For Co2NiIr (P4/mmm), we look for the pressure that gives a maximum atomic spin moment of 1.58 μB within 0.01 μB. Each run is a calculation with PBE in Quantum ESPRESSO. Runs are available at 0, 4, 8, 12 and 16 GPa and at no other settings.

We begin at 0 GPa and obtain 1.70 μB. An initial value above the target, obtained at the limit of the range, left settings on only one side to try. Next was 4 GPa: 1.65 μB. A straight line through the last two runs reaches the target at about 9.6 GPa. The nearest available setting is 8 GPa, which gives 1.61 μB. A linear estimate from the last two runs places the target near 11.0 GPa. We therefore run at 12 GPa, the closest setting available, and obtain 1.58 μB. The result falls within the tolerance, and the search stops after four runs.